**Finding a wanted formation energy among crystals that contain titanium**

Which of 10 crystals that contain titanium has a formation energy of -1.630 eV/atom, within 0.100 eV/atom? Each candidate is calculated in turn. The calculations use PBEsol in CP2K.

Earlier calculations supply the mean nearest-neighbour distance. The table gives it for every candidate.

```
candidate   structure  mean nearest-neighbour distance (Å)
TiS         NiAs type                                2.451
TiSnPb2O6       Fm-3m                                2.152
Ba2ZrTiO6      P4/mmm                                2.187
Lu4TiSe4O4       C2/m                                2.295
TiGe2            Fddd                                2.626
TiO2             Pnma                                1.827
TiNiSiGe           Pm                                2.422
HfTiPb2O6        Amm2                                2.073
HfTiPb2O6        P4mm                                2.056
CaTi2S4          C2/m                                2.478
```

Earlier results cover crystals that contain titanium. In them, a higher formation energy usually accompanies a larger mean nearest-neighbour distance. That trend guides which candidate comes next.

First candidate: HfTiPb2O6 (Amm2). The calculation gives -2.549 eV/atom.

Too low. The next pick is Lu4TiSe4O4, whose mean nearest-neighbour distance is larger, at 2.295 Å. The result is -2.644 eV/atom.

Against the rule of thumb, Lu4TiSe4O4 moved the value away from the target. The mean nearest-neighbour distance does not settle everything. The search carries on. CaTi2S4 follows, chosen for its larger mean nearest-neighbour distance of 2.478 Å. Result: -1.709 eV/atom.

This is the crystal sought. The search is complete.